Which share of Al replaced by Ga gives Zn2Al3InO8 (Cm) the wanted mean nearest-neighbour distance

For Zn2Al3InO8 (Cm), the share of Al replaced by Ga is varied until the mean nearest-neighbour distance comes within 0.0030 Å of 1.9726 Å. All runs use MACE-MPA-0+D3(BJ) in MACE 0.3.16. Calculations can be run at 0, 33.3, 66.7 and 100 % and at no other settings.

The search starts at 0 %. The result there is 1.9165 Å. The search began at the end of the range. That first value was too low. So the remaining settings all lie on one side. Next comes 66.7 %, which gives 1.9468 Å. Not far enough yet. The next setting is 100 %, further in the same direction. It gives 1.9721 Å. The search ends here, after three runs. The result is within the tolerance.